This entry records a search among 10 crystals of three elements for one with a Young's modulus of 259.4 GPa, to within 10.0 GPa. Candidates are calculated one after another using PET-OMAD-S in UPET. The table below lists the volume per atom of the candidates, taken from previous calculations.

```
candidate  structure  volume per atom (Å³)
ZrHfN2          P3m1                 11.54
Li4AsI        I4/mmm                 21.92
Sc3Ni2Pt       P-3m1                 15.98
Ga4AsP3        P-4m2                 20.72
AlB3As4        P-43m                 15.89
Mg3CdTe4       P-43m                 33.55
TaW3C4         Pm-3m                 10.44
Sc5AlN6           Cm                 12.61
Cu2AgRu         P3m1                 13.34
YGa2N3          Immm                 11.18
```

Earlier results for crystals of three elements show that those with a larger volume per atom mostly have a lower Young's modulus. This trend guides the choice of candidates here.

1. The first calculation, for Sc5AlN6, yielded 197.8 GPa.
2. The result falls short of the target. The next candidate is therefore YGa2N3, whose volume per atom is smaller at 11.18 Å³. Its result was 213.8 GPa.
3. Too low. Following the rule of thumb, TaW3C4 was chosen next for its smaller volume per atom of 10.44 Å³, and it gave 362.9 GPa.

The search ends here without a match. On the results so far and the rule that guided the search, the wanted crystal should have a volume per atom between 10.44 Å³ and 11.18 Å³, yet none of the untried candidates falls in that range. The closest result was that of YGa2N3, at 213.8 GPa.